The task is to find, among 8 crystals that contain phosphorus, one whose effective hole mass is 0.31 mₑ to within 0.01 mₑ. Each candidate is calculated in turn with AM05 in Quantum ESPRESSO.

From earlier calculations we already know the minimum direct gap of every candidate. These values are collected in the following table.

| candidate | structure | minimum direct gap (eV) |
|---|---|---|
| Al4As3P | P3m1 | 1.7 |
| BP | wurtzite | 2.7 |
| AlP | wurtzite | 2.3 |
| CaP2C | R-3m | 0.7 |
| GaP | wurtzite | 1.3 |
| InP | wurtzite | 0.7 |
| KZnP | P-6m2 | 1.0 |
| CaLiP | P-62m | 1.3 |

Earlier results for crystals that contain phosphorus suggest a trend: a larger minimum direct gap usually comes with a larger effective hole mass. The choice of candidates follows this trend.

We start with InP. Its effective hole mass is 0.15 mₑ.

The result is below the target, so the next candidate should have a larger minimum direct gap. We take Al4As3P, whose minimum direct gap is 1.7 eV, and get 0.31 mₑ.

That is within the tolerance, so this crystal is the one we wanted.